## Matching a prescribed minimum direct gap within crystals of three elements

This section identifies which of 12 crystals of three elements has a minimum direct gap of 4.9 eV, within 0.1 eV. The minimum direct gap is calculated for one candidate at a time with vdW-DF-C09 in SIESTA. All structures had been relaxed with PBEsol prior to the calculations reported here.

For each candidate, the mean atomic mass is available in advance:

| candidate | structure | mean atomic mass (u) |
|---|---|---|
| Si2GeN4 | P2_1/m | 26.4 |
| CsPbI3 | cubic perovskite | 144.2 |
| ScAlO3 | R3c | 24.0 |
| Mg3ZnO4 | R-3m | 25.3 |
| Si6Ge7Sn | C2 | 56.8 |
| NbInC2 | P6_3mc | 57.9 |
| AlBiO3 | R3c | 56.8 |
| AlGa5N6 | P31m | 38.3 |
| Sc3In2N5 | R-3m | 43.5 |
| LuTlTe2 | I4/mcm | 158.6 |
| KAlSe2 | C2/c | 56.0 |
| ZrTiO4 | Cmmm | 33.8 |

Among crystals of three elements, a higher mean atomic mass has in earlier results mostly gone together with a smaller minimum direct gap, and the selection follows this relation.

The first candidate is Si6Ge7Sn, with a minimum direct gap of 1.0 eV. A result below the target calls for a crystal with a lower mean atomic mass. The next candidate, ScAlO3 (24.0 u), gives 4.9 eV. This crystal is therefore the one sought, and the search ends.